### Finding the strain along [100] under uniaxial stress that gives ZrHfAs2P2 (Pm) a chosen volume per atom

We look for the strain along [100] under uniaxial stress at which the volume per atom of ZrHfAs2P2 (Pm) reaches 18.07 Å³ within 0.02 Å³, and answer this with PET-MAD-S 1.6 calculations in UPET. The available settings are -2.4, -1.2, 0, +1.2 and +2.4 %, and no others.

The first run, at -1.2 %, gives 17.74 Å³. The value so far is too low. Since stretching a crystal usually gives it more volume, the next run moves to 0 %, which gives 17.85 Å³. A linear estimate from the last two runs places the target near +2.4 %. We run at +2.4 %, the closest setting available, and obtain 18.06 Å³. With this value inside the tolerance, no further run is needed.